This search covers 11 crystals that contain germanium, and the aim is an electron–phonon coupling constant of 0.179 within 0.010. Candidates are calculated one by one with PBEsol in the unnamed code. Each candidate's Drude plasma energy, known from earlier calculations, appears in the following table.

```
candidate  structure  Drude plasma energy (eV)
NbGeSb        P4/nmm                      2.24
VWSi2Ge2      P4/mmm                      3.29
Ni2SiGe         Pmm2                      5.34
TiMoGe2         P4mm                      5.06
TaWSi2Ge2     P4/mmm                      3.93
NiPdGe        P4/nmm                      3.34
SrRhGe3         I4mm                      4.18
Mo2Si3Ge        P4mm                      2.31
CaCo2Ge2      I4/mmm                      3.76
LaCd2Ge2       P-3m1                      4.67
TiSiGe          Fdd2                      5.00
```

Among crystals that contain germanium, a higher Drude plasma energy has mostly gone with a larger electron–phonon coupling constant in earlier results. The choice of candidates follows this trend.

The first candidate is Mo2Si3Ge, with an electron–phonon coupling constant of 0.092.

This is too low, so a crystal with a higher Drude plasma energy is next: NiPdGe, with 3.34 eV. It gives 0.119.

The value lies below the target, so the search turns to a higher Drude plasma energy and takes TaWSi2Ge2, at 3.93 eV. This gives 0.210.

Drawing a straight line through the two latest results gives a Drude plasma energy of about 3.73 eV. Among the remaining crystals, CaCo2Ge2 (3.76 eV) is nearest, with a result of 0.171.

Thus the crystal being looked for is found after four runs.